The pressure that gives In7Cu2Ag2Au (P2) a chosen volume per atom

At what pressure does the volume per atom of In7Cu2Ag2Au (P2) come to 19.4 Å³, within a tolerance of 0.1 Å³? Calculations with PBEsol in GPAW 26.7.0 are used to find out. Calculations for this entry are available only at 0, 2, 4 and 6 GPa.

At 0 GPa, the starting point, the calculation yields 19.9 Å³. Given that pressure lowers the volume per atom, a result that is too high calls for a move toward 4 GPa. The run there gives 19.0 Å³. A linear estimate from the last two results puts the target near 2.2 GPa, so the next run is at 2 GPa, the closest setting available, and gives 19.4 Å³. This result lies within the tolerance, and the search ends.